For Al2Ru (Fddd), the biaxial strain in the (100) plane giving a band gap of 0.680 eV, within 0.008 eV, was sought. The runs used HSEsol in VASP. Runs were available for -1, -0.5, 0, +0.5 and +1 %, and only for these.

The first run, at +0.5 %, gave 0.550 eV. The first value fell short of the target, and a second run at +1 % was needed to find the direction. It gave 0.507 eV. A straight line through the last two runs reached the target at about -1.01 %. The nearest available setting was -1 %, which gave 0.675 eV. The result lay within the tolerance of the target, so no further runs were made.